For SiGe (wurtzite), the biaxial strain in the (11-20) plane giving a strain normal to the plane of 1.312 % (within 0.100 %) is determined by LDA calculations in SIESTA. The available settings are limited to -2.4, -1.2, +1.2 and +2.4 %.

Starting at −1.2 %, the result is 0.572 %. As the value is too low and a crystal that is stretched in a plane usually gets thinner across it, the next run uses −2.4 %. The result is 1.313 %. This lies within the tolerance, and the search is complete.